### Searching among crystals that contain vanadium for a target mean nearest-neighbour distance

Calculations with rev-vdW-DF2 in VASP are used, one candidate at a time, to find which of 10 crystals that contain vanadium has a mean nearest-neighbour distance of 2.1191 Å to within 0.0200 Å. Listed below is the mean atomic mass of each candidate, which is already known.

```
candidate   structure  mean atomic mass (u)
NbV3C4          Pm-3m                  36.7
VGe2Sb            R3m                  79.5
TiVSe3S          P3m1                  61.3
VCoTe4          P-6m2                 103.4
ZrVPtSe6         P3m1                  90.1
ZrVSnS6          P3m1                  50.4
Ti2VWSi8         C222                  46.3
VCoN2Cl2        P-6m2                  34.8
HfTiVTe2S4         Cm                  73.4
VSn2Se6           R-3                  84.7
```

As earlier results for crystals that contain vanadium show, those with a higher mean atomic mass tend to have a larger mean nearest-neighbour distance, which serves as a guide in choosing candidates.

A first calculation for VGe2Sb yields 2.5951 Å.

Next comes VCoN2Cl2, chosen for its lower mean atomic mass of 34.8 u because the last result was too high, and it yields 2.0327 Å.

According to a linear estimate from the last two results, the target lies at a mean atomic mass of about 41.7 u. Among those left, Ti2VWSi8 is nearest (46.3 u) and gives 2.5014 Å.

Drawing a straight line through the last two results places the target near a mean atomic mass of 36.9 u. The closest remaining candidate is NbV3C4, with 36.7 u, which yields 2.1225 Å.

After four runs, NbV3C4 is found to meet the target of 2.1191 Å with 2.1225 Å.